Which of 10 crystals of space group P-3m1 that contain carbon has a density of 7.391 g/cm³, within 0.100 g/cm³? We calculate density for one candidate at a time, at the HSE06 level with the unnamed code.

The mean atomic mass of each candidate is already known and listed below.

```
candidate	mean atomic mass (u)
Nb2VC3	45.46
Ti3C2	33.52
ZrNbC2	52.04
Hf2CN4	60.72
TiAlWC	67.67
Nb4V2C3	56.62
Nb3C2	60.55
ZrTiC2	40.78
CdHgC2N4	49.13
Ta2VC3	74.81
```

For crystals of space group P-3m1 that contain carbon, earlier results show that a higher mean atomic mass mostly goes with a higher density. This trend guides the choice of the next candidate.

First in line is Nb3C2, with a density of 7.808 g/cm³. Since the value is too high, Nb4V2C3 is tried next, having a lower mean atomic mass of 56.62 u. It yields 7.336 g/cm³. Since this agrees with the target of 7.391 g/cm³, the search ends with this crystal.